### Adjusting the pressure to reach a wanted lattice parameter c in H2C7S6 (P-1)

Exercise: find the pressure for which the lattice parameter c of H2C7S6 (P-1) equals 11.2404 Å to within 0.0400 Å. We use r2SCAN+D3(BJ)-ATM, as implemented in the unnamed plane-wave code. The calculations are limited to the settings 0, 2, 4 and 6 GPa.

Start with a run at 4 GPa. This gives 11.3140 Å.

We have a value that is too high. It is known that pressure usually shortens the lattice parameters. That points the search toward 6 GPa. With 6 GPa we obtain 11.1058 Å.

Look at the neighbouring settings 4 GPa and 6 GPa. Their results bracket 11.2404 Å. Both miss the tolerance. The best available choice is 4 GPa, at 11.3140 Å. Interpolating linearly gives an estimate of about 4.7 GPa.